We run GPAW 26.7.0 with PBEsol on Ge3Sn (P2_1/m) and change the biaxial strain in the (001) plane until the volume per atom lands on 25.476 Å³, within 0.050 Å³. The runs are limited to -0.8, 0, +0.8 and +1.6 %, and nothing in between.

Running first at −0.8 %, we get 25.380 Å³. Right now we are too low. Here the physics helps: stretching a crystal usually gives it more volume. That points us to 0 %, which gives 25.651 Å³. The results for the neighbouring settings −0.8 % and 0 % straddle 25.476 Å³, but neither comes within the tolerance. −0.8 % is the closer of the two and gives 25.380 Å³. Joining the two results with a straight line, we reach 25.476 Å³ at about −0.52 %.